Which biaxial strain in the (010) plane gives Ti2W3 (Fmmm) a density of 13.40 g/cm³, within 0.02 g/cm³, is determined here by calculations with PBE in VASP 6.6.1. Runs could be performed at -2.25, -1.5, -0.75 and 0 % and at no other settings.

The search begins at 0 %, which gives 13.29 g/cm³.

The value so far was too low. Since stretching a crystal usually lowers its density, the next run moved to -0.75 %, which gave 13.40 g/cm³. With 13.40 g/cm³ at -0.75 %, the search ends after two runs.